Exercise: at which pressure does the minimum direct gap of BAs (zinc blende) reach 3.30 eV, within 0.01 eV? We answer this with calculations using PBEsol in GPAW. Calculations are available only at 0, 2.5, 5 and 10 GPa.

Start with 0 GPa. The calculation returns 3.26 eV. Step 2. The value from the first run is too low. That run used an end setting, so all remaining settings lie on one side of it. We take 2.5 GPa next. The result is 3.28 eV. A linear estimate from the last two runs gives about 5.0 GPa. The nearest available setting is 5 GPa. There we get 3.30 eV. The result lies within the tolerance. We are done after three runs.